# Search among crystals that contain chlorine for a given minimum direct gap

Among 11 crystals that contain chlorine, one with a minimum direct gap of 5.6 eV, within 0.2 eV, was sought by calculating candidates in sequence with GPAW and HSE06@PBE. The geometry of each crystal comes from a prior relaxation with r2SCAN+D3(BJ).

The following table gives the known mean atomic mass for every candidate.

| candidate | structure | mean atomic mass (u) |
|---|---|---|
| SiCl3 | C2/m | 34 |
| Bi2IClO2 | Pmn2_1 | 102 |
| YCl3 | C2/m | 49 |
| GaTeCl | Pnnm | 78 |
| AlCl3 | C2/m | 33 |
| SbSCl | Pnma | 63 |
| MgCd2Cl6 | P-31m | 51 |
| MgCl2 | CdI2 type | 32 |
| BeBrCl | Ima2 | 41 |
| TeCl2 | rutile | 66 |
| SnCl4 | P2/c | 52 |

Earlier results for crystals that contain chlorine show that those with a higher mean atomic mass mostly have a smaller minimum direct gap, and I used this to guide the choice.

I began with MgCl2, which gave 6.9 eV.

The value was too high. YCl3 has a higher mean atomic mass (49 u) and gave 6.2 eV.

A straight line through the last two results put the target at a mean atomic mass of about 64 u. Of the remaining candidates, SbSCl came nearest (63 u) and gave 2.5 eV.

I estimated the required mean atomic mass at about 51 u with a straight line through the last two points. MgCd2Cl6, at 51 u, was the closest match left and gave 5.3 eV.

The search produced no crystal with the desired property. The closest value, 5.3 eV, was obtained for MgCd2Cl6. According to the computed results and the selection rule, a suitable crystal should have a mean atomic mass between 49 u and 51 u, but none of the candidates still untried has a mean atomic mass in that range.